**Search over share of Zn replaced by Mg for a wanted mean nearest-neighbour distance of Zn3HgSe2S2 (Amm2)**

The mean nearest-neighbour distance of Zn3HgSe2S2 (Amm2) is to reach 2.48 Å within 0.01 Å. The share of Zn replaced by Mg needed is found by calculations with PBEsol in SIESTA 5.4.2. The available settings are limited to 0, 33.3, 66.7, 83.3 and 100 %.

At 0 %: 2.40 Å. The first run used the extreme setting, and its value was too low, so only settings on one side remain. Next is 33.3 %, giving 2.42 Å. Still short of the target after a step the right way. At 83.3 %, further on, the result is 2.48 Å. The search is complete after three runs, as this result lies within tolerance.

Runs in chronological order:

```
share replaced (%)  mean nearest-neighbour distance (Å)
0                                                  2.40
33.3                                               2.42
83.3                                               2.48
```